Which of 11 crystals that contain tellurium has an effective hole mass of 1.84 mₑ, within 0.07 mₑ? The candidates are calculated one by one with rev-vdW-DF2 in Quantum ESPRESSO. Earlier calculations provide the minimum direct gap for each candidate, as given in the following table.

```
candidate    structure  minimum direct gap (eV)
Ge5Sn3TeSe7         Pm                     0.58
Sn8TeO7             Cm                     1.37
Ge4Te2SeS       P2_1/m                     0.55
Bi6Te3Se4S2        P-1                     0.70
GeSnTeSe        P2_1/m                     0.46
CdMoTeO6       P-42_1m                     3.16
W4Te2Se3S3        P3m1                     0.86
FeTe2C2N2         C2/m                     0.77
Na4SrTe2F2      P4/mmm                     0.65
In6TeSe2S3          Cm                     0.33
W2TeSe3           P3m1                     1.12
```

For crystals that contain tellurium, earlier results indicate that the effective hole mass is mostly larger where the minimum direct gap is larger. The choice of the next candidate follows this.

The search begins with Na4SrTe2F2, which gives 1.01 mₑ.

The result lies below the target. Moving to a larger minimum direct gap, the next candidate is Sn8TeO7, at 1.37 eV, and it gives 0.89 mₑ.

The result for Sn8TeO7 does not follow the rule of thumb, as it moved away from the target. The minimum direct gap is therefore not all that matters, and the search is continued. Since the value is too low, a candidate with a larger minimum direct gap follows, namely CdMoTeO6 with 3.16 eV. The calculation gives 1.80 mₑ.

The search is complete, since this crystal meets the target, 1.84 mₑ.